## Adjusting the pressure to obtain a chosen density for LaYO3 (P3m1)

In this section I look for the pressure that brings the density of LaYO3 (P3m1) to 6.367 g/cm³, within 0.040 g/cm³, with calculations done in CP2K 2026.2 at the LDA level. Only the settings 0, 5, 10 and 20 GPa were available for the runs.

At 10 GPa, the first calculation gives 6.802 g/cm³. Physics gives a clear hint here: pressure raises the density. With the value too high, the next setting to try was 5 GPa, and it produced 6.602 g/cm³. According to a straight line through the last two points, the target lies at about -0.9 GPa. The nearest setting that can be used is 0 GPa, which gives 6.383 g/cm³. This is close enough to the target of 6.367 g/cm³, so the search ended after three runs.